Search among sheets that contain bromine for a set ionisation energy

Which of 9 sheets that contain bromine has an ionisation energy of 6.79 eV, to within 0.07 eV? Each candidate is calculated in turn with r2SCAN+D3(BJ) in VASP. Previously calculated values of the band gap are as follows for each candidate.

| candidate | form | band gap (eV) |
|---|---|---|
| CdGeBr6 | single layer | 1.91 |
| CdBr2 | parallel, Br over Br | 3.78 |
| NbS2Br2 | 2 layers | 1.82 |
| BiBrO | 2 layers | 2.67 |
| BiBr3 | single layer | 3.38 |
| InBr3 | 2 layers | 3.36 |
| La2GeBr2 | single layer | 0.67 |
| ZrBrN | single layer | 2.25 |
| SbBr3 | 2 layers | 3.13 |

In earlier results for sheets that contain bromine, those with a larger band gap have mostly had a higher ionisation energy. This trend, which holds for sheets that contain bromine, is used to guide the choice. The search starts with BiBr3, which gives 7.47 eV. This is too high, so a crystal with a smaller band gap is tried next: BiBrO, whose band gap is 2.67 eV. It gives 7.44 eV. As the result is too high, the search moves to a smaller band gap, choosing CdGeBr6 (1.91 eV). This gives 7.29 eV. The value is above the target. The next candidate has a smaller band gap: NbS2Br2, at 1.82 eV, which gives 5.81 eV. Search closed after four runs. On the evidence gathered, the wanted band gap should lie between 1.82 eV and 1.91 eV. None of the candidates not yet calculated falls in that window. Of those calculated, CdGeBr6 came nearest, at 7.29 eV.